To find a longitudinal speed of sound of 4.58 km/s within 0.10 km/s among 15 crystals that contain germanium, the candidates are calculated one by one with SevenNet-l3i5 in SevenNet.

Earlier calculations give the mean nearest-neighbour distance of each candidate, listed in the following table.

```
candidate    structure  mean nearest-neighbour distance (Å)
NbW3Si6Ge2        C2/m                                2.643
HfGe2SnO8           P2                                1.942
MgZnGe2O6           R3                                1.924
Fe3Rh3SiGe2        P-6                                2.464
ZrHfGe2O8           Cm                                1.884
HfTiSiGeO8       I-4m2                                1.758
MgCo4Ge          P-6m2                                2.394
ZrGeO4          Pmn2_1                                1.969
TiCo6SiGe5        P6mm                                2.422
TiGe4SnO12          C2                                1.781
CaCdGeP2        P6_3mc                                2.615
SrAlGaGe2O8         P3                                1.819
ZrGeN2            R-3m                                2.315
HfGeSe4         I4_1/a                                2.568
SiGe2Sn          P-4m2                                2.492
```

Among crystals that contain germanium, a larger mean nearest-neighbour distance mostly goes with a smaller value of longitudinal speed of sound, according to earlier results. The search makes use of this. The first candidate is MgZnGe2O6, with a longitudinal speed of sound of 6.89 km/s. To bring the value down, the next candidate is HfGeSe4, with a larger mean nearest-neighbour distance of 2.568 Å. Its result is 3.89 km/s. A linear estimate from the last two results puts the target near a mean nearest-neighbour distance of 2.420 Å. The nearest remaining candidate is TiCo6SiGe5 (2.422 Å), which yields 5.83 km/s. From a linear estimate, the target corresponds to a mean nearest-neighbour distance of about 2.516 Å. The search continues with SiGe2Sn, whose mean nearest-neighbour distance of 2.492 Å is nearest, and obtains 4.53 km/s. This crystal matches the target 4.58 km/s, so the search stops here after four runs.